# A search among crystals of space group I-42m for a chosen effective electron mass

Among 11 crystals of space group I-42m, we look for an effective electron mass of 0.81 mₑ, within 0.03 mₑ. Calculations with mBJ in VASP 6.6.1 test the candidates one after another. Before these calculations, the crystal structures had been relaxed with another method, PBEsol. Below is the minimum direct gap of each candidate, taken from earlier calculations.

```
candidate	minimum direct gap (eV)
ScAl2GaO6	3.8
ScHf2AgO6	3.7
HfTiSn2O8	3.9
GaInTl2Se4	1.1
Cs2GaInSe4	2.9
RbLaSn2O6	2.8
SrZr2PbO6	4.3
K2GaInSe4	3.1
ScAl2InO6	3.5
Rb2GaInSe4	3.0
Cs2HgSnTe4	1.5
```

Among crystals of space group I-42m, a larger minimum direct gap mostly goes with a larger effective electron mass. Earlier results show this. We use it to pick the next candidate.

The first candidate is Cs2GaInSe4. Its effective electron mass comes out at 0.47 mₑ. This falls short. A larger minimum direct gap should help, so ScAl2InO6 is tried. Its minimum direct gap is 3.5 eV, its result 0.78 mₑ. This is within the tolerance. It is the crystal we were looking for.